Among 12 crystals that contain tellurium, the one with a band gap of 0.591 eV, within 0.100 eV, was sought by calculating one candidate after another with HISS in the unnamed plane-wave code. Each structure entered these calculations after a prior relaxation with r2SCAN. The candidates are listed below together with their mean atomic mass, known in advance.

| candidate | structure | mean atomic mass (u) |
|---|---|---|
| MgSnPb2Te4 | P2/m | 133.5 |
| BaNa2SiTe4 | I-42m | 90.2 |
| ZnTe | rock salt | 96.5 |
| ZnPb2Te2Se | I4/mmm | 135.7 |
| Mg3ZnTe4 | P-43m | 81.1 |
| HgSnPb2Te4 | P2/m | 155.5 |
| Cu3SbTe4 | I-42m | 102.8 |
| Pt4GeTe5 | R-3m | 149.1 |
| ZnSnPb2Te4 | P2/m | 138.6 |
| Cd4Te3Se | P-4m2 | 113.9 |
| Mg4Te3Se | P-4m2 | 69.9 |
| Cd3Te2Se | Imm2 | 111.9 |

For crystals that contain tellurium, previous results indicate that the band gap is mostly smaller when the mean atomic mass is higher, and the search made use of this.

The search begins with Cd3Te2Se, which gives a band gap of 1.712 eV. Since the result lies above the target, the next candidate has a higher mean atomic mass. It is ZnPb2Te2Se, at 135.7 u, and it gives 0.610 eV. That matches 0.591 eV within the tolerance, so this crystal is the one being looked for.